Search for the share of P replaced by As at which InP (zinc blende) reaches a target density

The density of InP (zinc blende) is to reach 5.0 g/cm³, within 0.1 g/cm³, by choice of the share of P replaced by As. Runs use PET-OMAD-S in UPET. No settings other than 0, 25, 50, 75 and 100 % are available for runs.

The search starts at 100 %, with a result of 5.6 g/cm³. The result of the first run, made at an end of the range, is too high. Only settings on one side are left, and 75 % comes next, giving 5.4 g/cm³. A linear estimate through the last two results gives about 25 %. Nearest available is 25 %: 5.0 g/cm³. That is close enough to the target, so the search stops here.